## Finding the biaxial strain in the (0001) plane that gives AlInAs2 (R3m) a specified strain normal to the plane

This problem asks for the biaxial strain in the (0001) plane that brings the strain normal to the plane of AlInAs2 (R3m) to 1.3 %, within 0.1 %. Each run is a PBE calculation in CP2K. Calculations can be carried out only at the following settings: -2.4, -1.2, +1.2 and +2.4 %.

At +2.4 %, the first calculation yields -1.2 %.

The current value is too low. It is known that a crystal that is stretched in a plane usually gets thinner across it, so the search continues with -1.2 %, which yields 0.6 %.

A straight line through the last two runs reaches the target at about -2.6 %. The nearest available setting is -2.4 %, which gives 1.3 %.

The result agrees with the target of 1.3 % within the tolerance, so the search is complete after three runs.

The table below summarises every run described so far, arranged in the order of execution.

```
strain (%)  normal strain (%)
2.4                      -1.2
-1.2                      0.6
-2.4                      1.3
```